The aim of this experiment is to find the pressure at which LaAlO3 (R-3c) has a volume per atom of 10.98 Å³, with a tolerance of 0.03 Å³. The runs use PBE+D3 in SIESTA 5.4.2. Within this protocol, a run can be made at each of 0, 3, 6 and 12 GPa, and at no setting outside this list.

A first calculation at 12 GPa returns 10.39 Å³. So far the result is too low. It is known that pressure lowers the volume per atom. The search therefore continues with 3 GPa, and the calculation returns 10.83 Å³. A straight line through the last two runs reaches the target at about −0.1 GPa. The nearest available setting is 0 GPa, which gives 11.00 Å³. The result lies close enough to the target of 10.98 Å³, and the search stops after three runs.